Our aim is a crystal with a bulk modulus of 404 GPa, within 10 GPa, among 11 crystals of three elements. We calculate candidates one after the other with MACE-MPA-0 in MACE.

The following table collects the volume per atom of the candidates from earlier calculations.

```
candidate         structure  volume per atom (Å³)
Cr3GaN                Pm-3m                11.178
KPbCl3     cubic perovskite                37.112
TaMo2N3                 R32                10.272
Sc2Ti2O7              Fd-3m                10.901
Ta2WN3                  R32                10.493
BaHfS2                  R3m                30.754
NiCuSn                 I4mm                14.834
TiTa2Ru3              P-3m1                15.388
FeNi2Pd              P4/mmm                12.482
GaIn3S6                  R3                21.646
Nb6AlIn                Pm-3                18.307
```

The choice follows a trend from earlier results for crystals of three elements: where the volume per atom is larger, the bulk modulus is mostly lower. Our first calculation, for Cr3GaN, yields a bulk modulus of 211 GPa. To bring the value up, we take TaMo2N3, a crystal with a smaller volume per atom of 10.272 Å³. The result is 402 GPa. This is the crystal in question, and the search ends after two runs.